The following question is considered: at which pressure is a minimum direct gap of 1.056 eV obtained for MgZnCd2Te4 (Pm), within 0.020 eV? It is answered by calculations with AM05 in Quantum ESPRESSO 7.5. Relaxation of the crystal structures had been carried out with r2SCAN before the present calculations were made. The settings open to calculation are restricted to 0, 1.5, 3, 4.5 and 6 GPa.

A first calculation is made at 0 GPa, giving 0.970 eV. A value that is too low was obtained in the first run, which used the end point of the range of settings. The remaining settings all lie on one side of it, and 1.5 GPa is taken next. It gives 1.063 eV. The tolerance is thereby met, and no further runs are needed.